At which biaxial strain in the (001) plane does the minimum direct gap of TiO2 (C2/m) reach 2.89 eV? A deviation of 0.01 eV is allowed. The runs use PBEsol in Quantum ESPRESSO 7.5. The settings at which a calculation may be performed are restricted to 0, +0.8, +1.6 and +2.4 %.

At 0 %, the first run yields 3.00 eV. An end setting was tried first, and the value was too high. The remaining settings all lie on one side of it. Next comes +0.8 %, which gives 2.94 eV.

A linear estimate from the last two runs points to about +1.47 %. The run at +1.6 % is the nearest possible. Its value is 2.89 eV. The value is close enough to the target. No further runs are needed.